The task is to find which of 9 films that contain silicon has a density of states near the Fermi level of 0.326 states/eV per atom, within 0.010 states/eV per atom. We shall calculate the density of states near the Fermi level with r2SCAN in the unnamed plane-wave code, taking one candidate after another.

Earlier calculations provide the following values of the mean nearest-neighbour distance for the candidates.

| candidate | crystal structure | film | mean nearest-neighbour distance (Å) |
|---|---|---|---|
| BaPt4Si4(100) | I4/m | 8.4 Å | 2.460 |
| Ni2Pd3PtSi3(010) | Amm2 | 15.8 Å | 2.342 |
| Ti3V2Si10(001) | – | 11 Å, V at the surface | 2.464 |
| TiSi(010) | – | 9 Å, Si at the surface | 2.451 |
| W2SiC(11-20) | P-6m2 | 5.9 Å | 2.169 |
| LaRhSi(001) | P2_13 | 6.3 Å | 2.467 |
| Ni2SiGe(010) | Pmc2_1 | 11.5 Å | 2.278 |
| BaPdSiGe2(100) | I4mm | 4.5 Å | 2.654 |
| CoAuSi2(100) | Pmn2_1 | 7.0 Å | 2.269 |

We can use earlier results for films that contain silicon here: those with a larger mean nearest-neighbour distance mostly have a higher density of states near the Fermi level, so this guides the choice.

The search starts with Ni2Pd3PtSi3(010), for which we obtain 0.262 states/eV per atom.

Too low. Following the rule of thumb, we move to a larger mean nearest-neighbour distance and try BaPt4Si4(100) (2.460 Å), which gives 0.319 states/eV per atom.

The result is near enough to 0.326 states/eV per atom, and this crystal is the one we wanted.